KLaC2O6 (Cm): which biaxial strain in the (001) plane gives a density of 3.65 g/cm³, to within 0.01 g/cm³? Calculations with PBEsol in Quantum ESPRESSO 7.5 should answer this. We are restricted to -1.5, 0, +1.5 and +3 %. Any other setting cannot be run.

First run at 0 %: 3.71 g/cm³.

The result is too high, and stretching a crystal usually lowers its density. Moved to +1.5 % accordingly, which gives 3.65 g/cm³.

Inside the tolerance, so search finished. Total: two runs.